Search among crystals that contain yttrium for a target effective electron mass

This section describes a search among 12 crystals that contain yttrium for an effective electron mass of 0.25 mₑ, with a tolerance of 0.05 mₑ. Calculations are performed with PBEsol in VASP, one candidate at a time. Below, each candidate is listed with its band gap from earlier calculations.

| candidate | structure | band gap (eV) |
|---|---|---|
| YAl2InN4 | P2/m | 1.393 |
| Y2ScAlInN5 | Imm2 | 0.761 |
| Y3CuTeSeS3 | P-6 | 1.601 |
| YScAg2H8 | I-4 | 0.811 |
| YAlB2N4 | P3m1 | 0.967 |
| YTaO4 | P4/nbm | 4.115 |
| YAgS2 | P3m1 | 1.946 |
| YSc3InN5 | Cmcm | 0.332 |
| YAl5N6 | P3m1 | 2.537 |
| LuYZr2O7 | Imma | 2.494 |
| LaYBr3Cl3 | P-6 | 3.444 |
| YGaCu2O4 | Imm2 | 1.239 |

Earlier results for crystals that contain yttrium show that those with a larger band gap mostly have a larger effective electron mass. This is used to guide the choice of candidates.

For YScAg2H8, the first candidate, the calculated effective electron mass is 0.44 mₑ.

The last result exceeds the target. A candidate with a smaller band gap is therefore calculated: YSc3InN5 (0.332 eV), which yields 0.28 mₑ.

The target is thereby met within the tolerance, and this crystal is taken as the one looked for.